Finding the biaxial strain in the (100) plane that gives FeB4 (Pnnm) the wanted density

At which biaxial strain in the (100) plane does the density of FeB4 (Pnnm) reach 4.649 g/cm³, within 0.008 g/cm³? We answer this with calculations using PET-MAD-S 1.6 in UPET. Only the settings -2.4, -1.6, -0.8 and 0 % can be used for the runs, so we have to pick from this list.

For a start, we try -1.6 %, which gives 4.754 g/cm³.
So far the value is too high. Here some physics helps: stretching a crystal usually lowers its density. Following that, we try -0.8 % and get 4.699 g/cm³.
With a straight line through the two latest results, we expect the target near -0.07 %. The nearest setting we have is 0 %, and there we get 4.645 g/cm³.
This is close enough to 4.649 g/cm³: 0 % gives 4.645 g/cm³. In total, we made three runs.